Calculations with PBEsol in the unnamed plane-wave code were used to establish the strain along [1-100] under uniaxial stress at which Mg3Zn2O5 (R-3m) attained a mean nearest-neighbour distance of 2.0971 Å, with a tolerance of 0.0020 Å. The grid of settings comprised -3, -2, -1 and 0 % only.

The initial setting was -2 %, giving 2.0837 Å. The run so far had given a value that was too low. The next setting, -1 %, was taken on the side indicated because stretching a crystal usually moves its atoms apart. It yielded 2.0973 Å. This met the target: at -1 %, the value was 2.0973 Å, after two runs in total. Interpolation between the runs placed exactly 2.0971 Å at about -1.01 %.